## Finding the thickness of a film with (11-20) faces that gives ZnHgO2 (P3m1) a chosen electron affinity

The task is to find the thickness of a film with (11-20) faces at which ZnHgO2 (P3m1) has an electron affinity of 5.092 eV. A result within 0.050 eV counts. We use PBE+D3 in SIESTA 5.4.2. Before these calculations, each structure was relaxed with PBEsol. The answer must come from the settings we can actually run. Those are 5, 6.7, 8.3 and 10 Å, and only those.

The first run is at 6.7 Å. It gives 4.590 eV. That is too low. One run does not tell us which way to go. So we make a second run, at 10 Å. It gives 5.087 eV. This is within the tolerance, and the search ends. In total we made two runs.